**Adjusting the minimum direct gap of MgO (rock salt) by biaxial strain in the (110) plane**

The biaxial strain in the (110) plane is varied until the minimum direct gap of MgO (rock salt) equals 4.19 eV to within 0.04 eV. Each run is a calculation with PBEsol in Quantum ESPRESSO. The set of admissible settings is restricted to 0, +1.2, +2.4 and +3.6 %.

The search begins at 0 %, where the result is 4.67 eV. With the first run placed at the limit of the range and its value above the target, the choice of direction is fixed. The workflow proceeds to +2.4 %, for which the result is 4.18 eV. This result is within the tolerance, and the search ends after two runs. By interpolation between the runs, exactly 4.19 eV corresponds to a setting of approximately +2.35 %.